Finding the pressure at which CoPd3 (P4/mmm) attains a chosen maximum atomic spin moment

The aim here is to find at which pressure the maximum atomic spin moment of CoPd3 (P4/mmm) comes to 2.283 μB, within 0.003 μB. I answer this with r2SCAN calculations in VASP. Before these calculations, I had relaxed all structures with PBEsol. Calculations can be carried out only at the following settings: 0, 4, 8 and 16 GPa.

I began at 8 GPa and obtained 2.171 μB. With the result below the target and no direction yet known, I tried 16 GPa next, which gave 2.144 μB. Since the result moved away from the target, I turned to the other side and calculated at 4 GPa, finding 2.274 μB. I continued in the same direction to 0 GPa, as the last step had not gone far enough. This yielded 2.282 μB. With this value inside the tolerance, I stopped the search after four runs in total.